Goal: find the biaxial strain in the (110) plane that gives GaN (rock salt) a density of 7.49 g/cm³, to within 0.02 g/cm³. Method: r2SCAN in the unnamed plane-wave code. The available settings are -1.5, -0.75, 0, +0.75 and +1.5 %. No other values can be run.

We start at 0 %. The result is 7.42 g/cm³. We try -1.5 % next, because the value is too low and stretching a crystal usually lowers its density. The run gives 7.59 g/cm³.

The last two runs define a straight line. It meets the target at roughly -0.62 %. At -0.75 %, the nearest setting, we get 7.50 g/cm³. The result lies within the tolerance, so the search is over.